Finding the pressure that gives K2NaAsCl6 (Fm-3m) a set density

Using VASP with r2SCAN, we change the pressure for K2NaAsCl6 (Fm-3m) until its density lies within 0.01 g/cm³ of 2.54 g/cm³. Runs can be done only at 0, 1, 2 and 4 GPa.

The first run, at 0 GPa, gives 2.37 g/cm³. So far the result is too low, and pressure raises the density. The search therefore moves to 1 GPa and obtains 2.46 g/cm³.

A straight line through the last two results points to roughly 1.9 GPa. We take 2 GPa, the nearest setting available, and get 2.54 g/cm³. That meets the target 2.54 g/cm³ within the tolerance. Search complete after three runs.

Table of the runs described above, in the order made:

| pressure (GPa) | density (g/cm³) |
|---|---|
| 0 | 2.37 |
| 1 | 2.46 |
| 2 | 2.54 |